The aim is to find the pressure at which the lattice parameter c of TiCrAlC (P3m1) equals 25.98 Å to within 0.02 Å. I use PBEsol calculations carried out with GPAW. Only the settings 0, 2, 4 and 6 GPa could be computed, so the answer has to be chosen from among them.

I start at 0 GPa and obtain 26.22 Å. At this point my result was too high. It is known that pressure usually shortens the lattice parameters, so the next setting I chose was 2 GPa, and it yielded 26.12 Å. From a linear estimate based on the last two runs, I expect the target near 4.8 GPa. I run the closest available setting, 4 GPa, and obtain 26.03 Å. A straight line through the last two runs reaches the target at about 5.1 GPa. The nearest available setting is 6 GPa, which gives 25.94 Å. No setting met the target. The target of 25.98 Å lies between the results for 4 GPa and 6 GPa, which are neighbouring settings, but neither result is within the tolerance. The closest is 6 GPa, with 25.94 Å. A linear interpolation between the two suggests the target would be reached at about 5.1 GPa.

The runs are summarized below in the order in which they were made.

\begin{tabular}{lr}
\hline
pressure (GPa) & c (Å) \\
\hline
0 & 26.22 \\
2 & 26.12 \\
4 & 26.03 \\
6 & 25.94 \\
\hline
\end{tabular}